The target was a band gap of 2.57 eV, within 0.10 eV, among 9 crystals of three elements. Calculations used PW91 in GPAW 26.7.0, one candidate at a time. Before these calculations, the structures were relaxed with PBEsol.

The candidates and their known mean atomic masses are listed below.

| candidate | structure | mean atomic mass (u) |
|---|---|---|
| RuAsS | P2_1/c | 69 |
| ZrMoN2 | P-3m1 | 54 |
| Ga2InN3 | Cmc2_1 | 49 |
| AlGa2N3 | P6_3mc | 35 |
| ZrSiC2 | P6_3mc | 36 |
| GaIn2As3 | Imm2 | 87 |
| HfWN2 | P3m1 | 98 |
| CdCO3 | R-3c | 34 |
| WMoSi4 | P4/mmm | 65 |

For crystals of three elements, earlier results indicated that the band gap was mostly smaller when the mean atomic mass was higher. Candidates were picked on that basis.

For WMoSi4, the first candidate, the result was 0.00 eV.

Too low. A lower mean atomic mass was sought, and AlGa2N3, at 35 u, gave 2.64 eV.

Target met by AlGa2N3: 2.64 eV, after two runs.